## Finding the pressure that gives LaGa2BiO6 (P4/mmm) a chosen mean nearest-neighbour distance

We want to find the pressure at which LaGa2BiO6 (P4/mmm) has a mean nearest-neighbour distance of 2.093 Å, give or take 0.002 Å. The runs use PBE in VASP 6.6.1. The choice is limited to 0, 3, 6, 9 and 12 GPa. Runs at other settings are not possible.

We start at 0 GPa and obtain 2.114 Å. The result so far is too high, and pressure usually brings the atoms closer together. On that basis the search continues with 3 GPa, which returns 2.102 Å. From the last two runs, a linear estimate gives about 5.2 GPa. At 6 GPa, the nearest available setting, the result is 2.092 Å. This meets the target of 2.093 Å within the tolerance, so no further runs are needed.

For reference, every run is collected in the following table in the order it was carried out.

```json
[
  {"pressure (GPa)": 0, "mean nearest-neighbour distance (Å)": 2.114},
  {"pressure (GPa)": 3, "mean nearest-neighbour distance (Å)": 2.102},
  {"pressure (GPa)": 6, "mean nearest-neighbour distance (Å)": 2.092}
]
```